Target for this search: a maximum zone-centre phonon frequency without LO shift of 225.1 cm⁻¹, within 9.0 cm⁻¹, among 11 crystals of space group Pnnm. The candidates are calculated one by one with PET-OMAD-S in UPET.

From previous calculations, the following values of the bulk modulus are known for the candidates.

```
candidate  bulk modulus (GPa)
FeTe2                     103
SrCl2                      29
MgCl2                      33
CdCl2                      35
FeP2                      183
FeAs2                     142
CaBr2                      20
RuAs2                     149
FeS2                      163
RuSe2                     134
LiAgS2                     40
```

For crystals of space group Pnnm, previous results indicate that the maximum zone-centre phonon frequency without LO shift is mostly higher when the bulk modulus is higher. This is used to order the candidates. The search began with CaBr2. Its maximum zone-centre phonon frequency without LO shift came out as 206.4 cm⁻¹. Too low. Following the rule of thumb, MgCl2 was chosen next for its higher bulk modulus of 33 GPa, and it gave 313.5 cm⁻¹. Drawing a straight line through the previous two results pointed to a bulk modulus of about 22 GPa. Among those left, SrCl2 (29 GPa) was closest. Its result was 230.4 cm⁻¹. This identifies the crystal in question, and no further candidates were examined.